### Which of the crystals that contain tungsten has the formation energy we want

The goal: among 15 crystals that contain tungsten, find a formation energy of -0.61 eV/atom. Within 0.06 eV/atom is fine. The formation energy comes from PBEsol, run in VASP 6.6.1, candidate by candidate. First, the mean nearest-neighbour distance of each candidate. These come from earlier calculations.

```
candidate   structure  mean nearest-neighbour distance (Å)
NbWBr2N2        P-6m2                               2.3669
Ta5W3            Cmm2                               2.7460
WSnO4            Pnna                               1.9117
TaNbW2S5O3         Cm                               2.1489
Ti3Ta2WSi2         Pm                               2.6081
Ti2CuW3            C2                               2.6253
W3Mo2          I4/mmm                               2.7219
Nb3WC2N2           Pm                               2.1880
TaWSi            Ima2                               2.5483
WSi2         fluorite                               2.5279
TiW2           I4/mmm                               2.6994
WMo3N4          P-6m2                               2.1438
Pt3Ir5WMo7         Pm                               2.6964
CrW2MoN4        P-6m2                               2.1180
PtRu2W        Heusler                               2.6619
```

Earlier results on crystals that contain tungsten tell us something. Mean nearest-neighbour distances and formation energies mostly rise together there. A larger mean nearest-neighbour distance points to a higher formation energy. That guides the search.

First candidate: W3Mo2. Result: 0.00 eV/atom.

Above target. Next is WSi2, whose mean nearest-neighbour distance is smaller, at 2.5279 Å. We get 0.47 eV/atom.

The rule of thumb didn't hold for WSi2. Its result is further from the target. The mean nearest-neighbour distance alone doesn't decide it. We carry on. A value above the target calls for a smaller mean nearest-neighbour distance. The choice is CrW2MoN4, whose mean nearest-neighbour distance is 2.1180 Å, and its result is -0.58 eV/atom.

So this is the crystal we were looking for.